**Search over shear strain between [001] and [100] for a given mean nearest-neighbour distance of TiCu (P4/nmm)**

The question is which shear strain between [001] and [100] brings the mean nearest-neighbour distance of TiCu (P4/nmm) to 2.591 Å, with a tolerance of 0.001 Å. It is answered with MACE-MPA-0 calculations in MACE. Only the following settings can be computed: 0, +0.75, +1.5 and +2.25 %.

The search begins at +2.25 %, which gives 2.577 Å. Starting from an extreme setting gave a value that is too low. That leaves settings on one side only, and the next run, with +1.5 %, gives 2.584 Å. The last two runs define a straight line that meets the target at about +0.75 %. Running at the nearest available setting, +0.75 %, gives 2.591 Å. With this result the target of 2.591 Å is met within the tolerance, after three runs in total.